At what strain along [1-100] under uniaxial stress is the band gap of AlIn5AsP5 (P3m1) equal to 0.32 eV, within 0.01 eV? PBEsol calculations in VASP give the answer. Calculations can be done at 0, +0.8, +1.6 and +2.4 % and at no other setting.

At 0 % the result is 0.46 eV. Starting at the extreme setting left a value that is too high. Every remaining setting lies on one side. The next run uses +0.8 % and gives 0.42 eV. A straight line through the last two runs reaches the target at about +2.80 %. The nearest available setting is +2.4 %, which gives 0.32 eV. This meets the target of 0.32 eV within the tolerance, and the search ends after three runs.